**Finding the share of Sn replaced by Pd that gives AuSn (NiAs type) a chosen density of states near the Fermi level**

At what share of Sn replaced by Pd does the density of states near the Fermi level of AuSn (NiAs type) reach 0.376 states/eV per atom, within 0.006 states/eV per atom? We answer this with calculations using vdW-DF3-opt2 in Quantum ESPRESSO. A relaxation with r2SCAN preceded these calculations and provided the crystal structures. Only the following settings are available for runs: 0, 6.25, 12.5 and 25 %.

A first calculation at 25 % yields 0.465 states/eV per atom. The result at the extreme setting exceeds the target, which leaves settings on a single side. Of these, 6.25 % is the next to run, and it returns 0.376 states/eV per atom. This is within the tolerance, so 6.25 % is our answer, with a value of 0.376 states/eV per atom after two runs.